Screening crystals of space group P4/mmm that contain chlorine to match a target minimum direct gap

Which of 9 crystals of space group P4/mmm that contain chlorine had a minimum direct gap of 4.51 eV, within 0.30 eV? To find out, we calculated the minimum direct gap of one candidate at a time, using G0W0@PBE in VASP. We did not relax the structures in this step. They had already been relaxed with PBEsol. To guide the search, we used the mean atomic mass, which was already known for all candidates. The table below gives it.

\begin{tabular}{lr}
\hline
candidate & mean atomic mass (u) \\
\hline
NaAgCl2 & 50.4 \\
CaMgCl4 & 34.4 \\
CsGeI2Cl & 99.0 \\
CsTlGe2Cl6 & 69.5 \\
TlPbI2Cl & 140.2 \\
NaLiCl2 & 25.2 \\
Rb2LiBiCl6 & 60.0 \\
LaBi2ClO4 & 82.0 \\
BaSrCl4 & 61.1 \\
\hline
\end{tabular}

Among crystals of space group P4/mmm that contain chlorine, a higher mean atomic mass had mostly gone together with a smaller minimum direct gap in earlier results. This pattern helped us decide which candidate to try. The first candidate was Rb2LiBiCl6, and its minimum direct gap came out as 2.71 eV. Since the value was too low, the next candidate needed a lower mean atomic mass. We took CaMgCl4 (34.4 u), which gave 5.68 eV. A straight line through the last two results put the target at a mean atomic mass of about 44.5 u. Of the candidates left, NaAgCl2 came nearest (50.4 u), and it gave 5.30 eV. At this point the search stopped without a match. Based on the results so far and the rule that guided the search, the crystal we wanted should have had a mean atomic mass between 50.4 u and 60.0 u, but none of the untried candidates fell in that range. The closest result came from NaAgCl2, with 5.30 eV.